Using VASP 6.6.1 with PBEsol, we determine the share of P replaced by Sb at which the shear modulus of LiZnP (half-Heusler) comes to 33.48 GPa, allowing a tolerance of 1.00 GPa. Runs are limited to 0, 25, 50, 75 and 100 %, and no intermediate settings are available.

The first run, at 0 %, gives 55.07 GPa.

At the extreme setting used first, the value was too high. Settings on one side are therefore the only ones left, and 25 % was tried next. It gave 45.40 GPa.

The last two results define a straight line that meets the target at about 56 %. At 50 %, the nearest setting available, the value is 38.69 GPa.

From the last two runs, a linear estimate puts the target at roughly 69 %. The run at 75 %, the nearest available setting, gives 33.42 GPa.

The result is within the tolerance of the target value, so no further runs are needed.